From 13 films that contain nitrogen, a crystal with a minimum direct gap of 3.243 eV, within 0.060 eV, is to be found. Candidates are calculated singly with r2SCAN+D3(BJ)-ATM in the unnamed code. The table below lists the mean nearest-neighbour distance of every candidate, as obtained in earlier calculations.

```
candidate       crystal structure                    film  mean nearest-neighbour distance (Å)
YSc4InN6(110)                   –  9 Å, In at the surface                               2.2275
ScInN2(11-20)                P3m1                   7.1 Å                               2.0587
Sc3AlN4(11-20)               R-3m                   6.2 Å                               1.9959
Hf2CN4(10-11)               P-3m1                   5.7 Å                               1.7036
ZnAlNO(100)                Pca2_1                  11.0 Å                               1.8261
TaNO(010)                  P2_1/c                   7.6 Å                               1.9578
YSc2N3(001)                  Cmcm                   4.7 Å                               2.1370
Y2ScInN4(010)                C2/m                   8.4 Å                               2.2180
Al2GaInN4(100)                I-4                   4.6 Å                               1.8046
YScInN3(010)                 Imm2                   9.5 Å                               2.2674
ScAlN2(110)                P4/mmm                  10.7 Å                               2.0758
AlGa4InN6(010)                 Cm                   9.8 Å                               1.8984
YSc4AlN6(110)                   –  9 Å, Al at the surface                               2.1127
```

In choosing among the candidates, use is made of the observation that, for films that contain nitrogen, a larger mean nearest-neighbour distance mostly goes with a smaller minimum direct gap.

1. A minimum direct gap of 0.655 eV is obtained for Y2ScInN4(010), the first candidate.
2. This is too low, so a crystal with a smaller mean nearest-neighbour distance is taken next: Al2GaInN4(100), with 1.8046 Å. It gives 1.165 eV.
3. Since the value is too low, Hf2CN4(10-11) is calculated next for its smaller mean nearest-neighbour distance of 1.7036 Å. The result is 3.260 eV.

The crystal sought is thus identified after three runs.